**Finding the share of W replaced by Mo at which WO3 (P4/ncc) reaches a chosen formation energy**

This part asks at which share of W replaced by Mo the formation energy of WO3 (P4/ncc) comes to -2.13 eV/atom, with a tolerance of 0.01 eV/atom. To answer this, calculations were run with r2SCAN+rVV10 in the unnamed code. No settings other than 0, 25, 50, 75 and 100 % can be used in the calculations.

The search starts at 100 %, where the result is -2.07 eV/atom.

Since the first result was too high and it came from the setting at the very end of the range, the search had to move in the only direction left. This led to 75 %, which gave -2.13 eV/atom. This meets the target of -2.13 eV/atom within the tolerance, and the search ends.